This brief seeks the biaxial strain in the (110) plane that brings the mean nearest-neighbour distance of Sr2ZrTiO6 (I4/m) to 2.123 Å within 0.003 Å, using PBEsol in VASP. The available settings are limited to -3, -1.5, 0, +1.5 and +3 %.

Starting at 0 % gives 2.099 Å.

With the result too low and given that stretching a crystal usually moves its atoms apart, the search moves to +3 %: 2.123 Å. The search ends at +3 %: 2.123 Å, within tolerance, after two runs.